Target: a film height of 5.06 Å for Al4TeSe2S (single layer), with a tolerance of 0.01 Å. We vary the strain along the line at right angles to a shortest lattice vector under uniaxial stress and calculate each case with PBEsol+D3 in GPAW. The settings we can actually compute are 0, +1, +2 and +4 %, and no others.

The first run, at 0 %, gives 5.12 Å. The first run used an end of the available range and gave a value above the target. Only settings on one side remain, so +1 % is run next. It gives 5.09 Å. From the last two runs, a straight line gives about +2.0 %. Closest available is +2 %, which gives 5.06 Å. That lands within the tolerance around the target 5.06 Å, and we stop.

For reference, the table collects all runs from above in the order they were carried out.

| strain (%) | height (Å) |
|---|---|
| 0 | 5.12 |
| 1 | 5.09 |
| 2 | 5.06 |